For AlB3N4 (Pmm2), we search for the pressure that yields a band gap of 2.7 eV within 0.1 eV, running optB88-vdW calculations in CP2K. Before these calculations, the crystal structures had been relaxed with PBE+D3(BJ). Runs are available at 0, 2, 4 and 8 GPa and at no other settings.

Starting at 2 GPa, we find 2.5 eV. We need a second point to find the direction, as the result is too low. At 8 GPa, the calculation yields 2.2 eV.

A straight line through the last two runs reaches the target at about -2.0 GPa. The nearest available setting is 0 GPa, and it gives 2.7 eV. With this result inside the tolerance, the search concludes.